### A search over crystals that contain lithium for a target minimum direct gap

Take 15 crystals that contain lithium. We look for a minimum direct gap of 2.50 eV, with a tolerance of 0.10 eV. We calculate one crystal after another with WC in Quantum ESPRESSO. All structures had already been relaxed with PBEsol. The values here were calculated on those structures. We do know the mean atomic mass of every candidate. The table lists it:

```
candidate	mean atomic mass (u)
Li8HfO6 (R-3)	22.0
Li8SnO6 (R-3)	18.0
LiHgPO4 (Pnma)	43.2
Li2ScBiS4 (C2/m)	49.5
Li2TaSbO6 (R-3)	41.3
Li2YBiS4 (C2/m)	55.0
LiNbO3 (R-3c)	29.6
LiC (Immm)	9.5
NaLiBi2O6 (R3)	54.4
LiInO2 (I4_1/amd)	38.4
LiNbO3 (R-3)	29.6
LiNbO3 (R3c)	29.6
LiO (P-62m)	11.5
Li2InBiS4 (C2/m)	58.2
Li2TaVO6 (R3)	34.2
```

Earlier results for crystals that contain lithium show a trend. Those with a higher mean atomic mass mostly have a smaller minimum direct gap. We use this to guide the choice. We calculate LiNbO3 (R-3c) first and get 2.64 eV. That is too high. So we want a crystal whose mean atomic mass is higher. We take Li2TaVO6, with a mean atomic mass of 34.2 u. It gives 2.53 eV. This is close enough to 2.50 eV. So this crystal is the one we wanted.